Among 9 crystals of space group I-4m2 that contain nitrogen, which one reaches a band gap of 1.03 eV within 0.06 eV? The band gap is calculated for a single candidate at a time, using HSE06 in VASP 6.6.1. The crystal structures had been relaxed with r2SCAN before these calculations.

For every candidate we already know the mean atomic mass, given in the following table.

| candidate | mean atomic mass (u) |
|---|---|
| Sc3Si2N3O4 | 24.8 |
| In3AsN2 | 74.6 |
| Al2InAs2N | 55.4 |
| B7Sb2N5 | 27.8 |
| GaIn2As2N | 77.2 |
| B7As2N5 | 21.1 |
| Al3As2N | 40.8 |
| In3P2N | 70.1 |
| B7P2N5 | 14.8 |

Among crystals of space group I-4m2 that contain nitrogen, a higher mean atomic mass has mostly gone together with a smaller band gap in earlier results. This helps us decide which candidate to try.

The first candidate is GaIn2As2N, and its band gap comes out as 0.00 eV. The value is too low. Al2InAs2N has a lower mean atomic mass, namely 55.4 u, so it comes next, giving 0.33 eV. That is too low, so next comes a crystal with a lower mean atomic mass: Al3As2N, whose mean atomic mass is 40.8 u. It gives 0.99 eV. Its value matches the target of 1.03 eV within the tolerance, so this is the crystal the search was meant to find.